At which share of Sc replaced by In does the lattice parameter b of CuScO2 (R-3m) come to 3.248 Å, within 0.005 Å? We answer this with r2SCAN calculations in the unnamed plane-wave code. Calculations are available only at 0, 33.3, 66.7 and 100 %.

The first run, at 100 %, gives 3.307 Å. The first run sat at the edge of the available settings and exceeded the target. The search therefore moved inward to 33.3 %, where the result was 3.249 Å. With this, the search for 3.248 Å is complete after two runs.